The goal is the thickness of a hydrogen-capped film with (11-20) faces at which SiC (wurtzite) has a minimum direct gap of 3.24 eV, to within 0.04 eV. Each run uses r2SCAN in GPAW. Runs are possible only at 4.6, 6.2, 7.7 and 9.2 Å.

Start at 6.2 Å. This gives 3.86 eV. The result lies above the target. Which way to move is not yet clear, so a second run follows at 9.2 Å. It gives 3.26 eV. This is within the tolerance. The search ends.